Which of the crystals that contain oxygen has the Fermi velocity we want

Let's search 9 crystals that contain oxygen for one whose Fermi velocity comes to 3.76 ×10⁵ m/s, within 0.20 ×10⁵ m/s, calculating one candidate at a time with optPBE-vdW in VASP 6.6.1.

We can write down the mean nearest-neighbour distance for each candidate, since earlier calculations already give it:

```
candidate    structure  mean nearest-neighbour distance (Å)
CuAuO2            R-3m                               1.9244
CdO          rock salt                               2.3953
NbO2               R3m                               2.0892
SrCuO2          P4/mmm                               2.1491
CdO          CsCl type                               2.5514
CO         zinc blende                               1.9012
HgO          CsCl type                               2.6317
SrAgO2          P4/mmm                               2.2747
ZnO          CsCl type                               2.3377
```

Here is what guides the choice: among crystals that contain oxygen, a larger mean nearest-neighbour distance mostly goes with a lower Fermi velocity, going by earlier results.

Starting with CuAuO2, we get a Fermi velocity of 3.13 ×10⁵ m/s.

This undershoots. The search turns to CO, whose mean nearest-neighbour distance is smaller at 1.9012 Å. The result is 3.75 ×10⁵ m/s.

This is the crystal that meets 3.76 ×10⁵ m/s, and we stop.